# Mean nearest-neighbour distance screening of crystals that contain vanadium

We calculate the mean nearest-neighbour distance of 12 crystals that contain vanadium one by one with PET-OMat-S in UPET 0.3.1 until one lands within 0.02 Å of 2.44 Å. The table below lists the known mean atomic mass of each candidate.

<table>
<tr><th>candidate</th><th>structure</th><th>mean atomic mass (u)</th></tr>
<tr><td>VAu4</td><td>I4/m</td><td>167.8</td></tr>
<tr><td>HfNbVMoO8</td><td>P2</td><td>45.5</td></tr>
<tr><td>VTl3Se4</td><td>I-43m</td><td>122.5</td></tr>
<tr><td>HfVW2N2</td><td>P4mm</td><td>104.2</td></tr>
<tr><td>V2CoIrSi8</td><td>R3m</td><td>48.1</td></tr>
<tr><td>VAlC2</td><td>R-3m</td><td>25.5</td></tr>
<tr><td>Ta2NbVC2</td><td>P3m1</td><td>88.3</td></tr>
<tr><td>Nb3VSe6</td><td>P6_322</td><td>80.3</td></tr>
<tr><td>V2GeSnH2</td><td>Pmm2</td><td>49.2</td></tr>
<tr><td>VMnZn</td><td>Ama2</td><td>57.1</td></tr>
<tr><td>Ta4V6SiPb</td><td>P-3m1</td><td>105.4</td></tr>
<tr><td>Nb3VN4</td><td>P-6m2</td><td>48.2</td></tr>
</table>

Earlier results show a trend within crystals that contain vanadium. A higher mean atomic mass mostly comes with a larger mean nearest-neighbour distance, which points to the next candidate.

1. The first candidate is HfNbVMoO8, with a mean nearest-neighbour distance of 2.01 Å.
2. To raise the value, we pick a crystal with a higher mean atomic mass, Ta4V6SiPb at 105.4 u. It gives 2.62 Å.
3. Fitting a straight line to the last two points gives a mean atomic mass of roughly 87.7 u. Of the remaining crystals, Ta2NbVC2 comes closest at 88.3 u. It yields 2.15 Å.
4. A straight line through the last two results puts the target at a mean atomic mass of about 98.9 u. The closest remaining candidate is HfVW2N2, at 104.2 u, and it gives 2.16 Å.

After four runs, the search stops with no hit. The rule that guides it points to a mean atomic mass from 104.2 u to 105.4 u, and the remaining candidates all lie outside that window. Ta4V6SiPb comes closest, with 2.62 Å.